# Finding the shear strain between [0001] and [1-100] at which CaTiTeO2 (P3m1) has the desired mean nearest-neighbour distance

At what shear strain between [0001] and [1-100] does the mean nearest-neighbour distance of CaTiTeO2 (P3m1) reach 2.196 Å, within 0.001 Å? This is determined by calculations with r2SCAN in the unnamed plane-wave code. Runs can be carried out at the following settings only: 0, +2.25, +4.5 and +6.75 %.

The initial run at 0 % gives a value of 2.206 Å. Since the first run was made at an extreme setting and returned a value that was too high, the search can continue in one direction only. The next run used +4.5 % and gave 2.200 Å.

A linear estimate through the two latest runs gives about +7.5 %. The run at the nearest setting, +6.75 %, yields 2.197 Å. This value meets the tolerance, and no further runs are needed.